Using MACE-MPA-0+D3(BJ) in MACE 0.3.16, I searched for the share of Cd replaced by Zn at which Cd5HgS6 (Pm) has a volume per atom of 21.473 Å³, to within 0.200 Å³. The available runs cover 0, 20, 60, 80 and 100 % and nothing in between.

The first run, at 100 %, gives 20.478 Å³. My first run used a setting at one end of the available range, and the value came out too low. That left only the settings on one side. I ran 60 % next, and it gave 22.309 Å³.

A linear estimate gives about 78 %. The nearest available setting is 80 %, and there the value is 21.380 Å³. This result meets the target within the tolerance, and three runs were enough.